Finding the right pressure for a target density of Ta (bcc)

At what pressure is the density of Ta (bcc) equal to 16.4 g/cm³, within 0.1 g/cm³? We settle this with spline MEAM calculations in LAMMPS. Only the settings 0, 5, 10 and 20 GPa can actually be computed here.

The first run, at 10 GPa, gives 17.2 g/cm³. The current value is too high. From physics, pressure raises the density, so the search moves on to 5 GPa. The result is 16.8 g/cm³. From a linear estimate, the target should lie near 0.0 GPa. The closest setting available is 0 GPa, giving 16.4 g/cm³. That is within the tolerance, so the search ends here after three runs.